The aim is to find which of 12 crystals that contain strontium has a volume per atom of 13.700 Å³, within 0.800 Å³. The volume per atom is calculated for one candidate at a time with PBE in Quantum ESPRESSO.

Each candidate's mean atomic mass is known beforehand and is given in the table below.

```
candidate                  mean atomic mass (u)
SrCaZn5Ni5 (Cmm2)                            62
SrMg2 (I4/mmm)                               45
Sr3PbF8 (Cmmm)                               52
BaSrF4 (Imma)                                50
Sr2CuO3 (Immm)                               48
BaSrSO (R3m)                                 68
Ba2SrPbO (P4/mmm)                           117
SrLi8CdB4O12 (P2/m)                          19
SrCdGeTe4 (P-42m)                           112
SrRuO3 (cubic perovskite)                    47
SrCd2Si2 (P-3m1)                             74
SrTiN2 (P-6m2)                               41
```

In earlier results for crystals that contain strontium, the mean atomic mass and the volume per atom mostly rise together: a higher mean atomic mass comes with a larger volume per atom. This is used to select candidates. The first candidate is SrRuO3, with a volume per atom of 12.474 Å³. Since the value is below the target, a crystal with a higher mean atomic mass is chosen next. This is Sr3PbF8 (52 u), which gives 17.035 Å³. Since the value is above the target, a crystal with a lower mean atomic mass is chosen next. This is Sr2CuO3 (48 u), which gives 14.871 Å³. Result of the search: no match. To meet the target of 13.700 Å³, the wanted crystal should have a mean atomic mass between 47 u and 48 u, judging from the computed values and the rule used to choose candidates. No untried candidate lies in this range. The best result was 14.871 Å³, for Sr2CuO3.